### Target density of Si3Sn (Fmm2) reached through the share of Si replaced by Ge

Calculations with GFN1-xTB in tblite are used to find the share of Si replaced by Ge at which Si3Sn (Fmm2) has a density of 3.62 g/cm³, to within 0.10 g/cm³. No settings other than 0, 33.3, 66.7 and 100 % were considered in the runs.

The first calculation, at 33.3 %, results in 3.96 g/cm³. The value is too high. Since one run does not show which way to go, a second run is made at 66.7 %, giving 4.55 g/cm³. Linear estimation from the last two results gives about 14 %. At 0 %, the nearest setting available, 3.31 g/cm³ is obtained. No setting meets the target. The neighbouring settings 0 % and 33.3 % give results on either side of 3.62 g/cm³, but neither lies within the tolerance. The closer of the two is 0 %, with 3.31 g/cm³. Linear interpolation between them reaches the target at about 16 %.

For reference, the runs are collected below in chronological order.

| share replaced (%) | density (g/cm³) |
|---|---|
| 33.3 | 3.96 |
| 66.7 | 4.55 |
| 0 | 3.31 |